We look for the biaxial strain in the (001) plane at which K2TiHgTe4 (I-42m) has a volume per atom of 33.116 Å³. A result within 0.100 Å³ of this counts as a match. All runs use PBE in VASP 6.6.1. To answer this, we work with a short list of settings: -4.5, -3, -1.5 and 0 %. No other settings can be used for the runs.

As a starting point we choose -1.5 %, and the calculation gives 33.874 Å³. Let us use what we know from physics. The current value is too high, and stretching a crystal usually gives it more volume. That points us toward -4.5 %, and the calculation gives 32.418 Å³. A straight line through the last two runs reaches the target at about -3.1 %. The nearest setting available is -3 %, and it gives 33.132 Å³. We have reached 33.116 Å³ within the tolerance, and the search ends here.